### The pressure at which Ba2Hf2Te3Se3 (P-6m2) reaches a set lattice parameter c

The lattice parameter c of Ba2Hf2Te3Se3 (P-6m2) depends on the pressure. The aim is a value of 6.36 Å, within 0.01 Å. The runs use SevenNet-l3i5 in SevenNet. Calculations are available only at 0, 1, 2, 3 and 4 GPa.

Run 1 is at 0 GPa and gives 6.48 Å. A result that is too high calls for a change of setting. The change is chosen because pressure usually shortens the lattice parameters. 2 GPa is taken next. It yields 6.36 Å. The target of 6.36 Å is reached within the tolerance. The search ends after two runs.